Which of 12 crystals that contain bismuth reaches a shear modulus of 30 GPa, within 1 GPa? Each candidate is calculated in turn with SevenNet-l3i5 in SevenNet. Earlier calculations supply the volume per atom of the candidates, which the table below collects.

| candidate | structure | volume per atom (Å³) |
|---|---|---|
| CuBi2O6 | P4_2/mnm | 13.5 |
| NaLiBi2O6 | R3 | 14.1 |
| Ca3TiBi2C | P-6m2 | 25.9 |
| CuAuSnBi | P3m1 | 22.8 |
| NbBiO5 | Cc | 13.5 |
| LiBiO2 | R-3m | 13.8 |
| LaTiBiO6 | P312 | 14.7 |
| GaNi2Bi | Pmc2_1 | 16.7 |
| Sr2AlBiO6 | P4/mmm | 13.5 |
| In2BiSe4 | P4/nnc | 32.4 |
| Bi3Sb5 | R3m | 34.0 |
| Sr6GaBiO2 | P4/mmm | 28.0 |

Earlier results for crystals that contain bismuth show that those with a larger volume per atom mostly have a lower shear modulus. The choice of candidate follows this rule. First, CuAuSnBi is calculated, giving 16 GPa. This result is too low, so a crystal with a smaller volume per atom is taken next: GaNi2Bi, with a volume per atom of 16.7 Å³. It gives 23 GPa. The result is too low, which points to a smaller volume per atom. The next candidate is therefore LiBiO2, with a volume per atom of 13.8 Å³, and it gives 18 GPa. Against expectation from the volume per atom, the result for LiBiO2 lies further from the target. Further candidates follow. Since the result is too low, CuBi2O6 is taken next, with its smaller volume per atom of 13.5 Å³. It gives 30 GPa. This is the crystal in question, and no further candidates need be examined.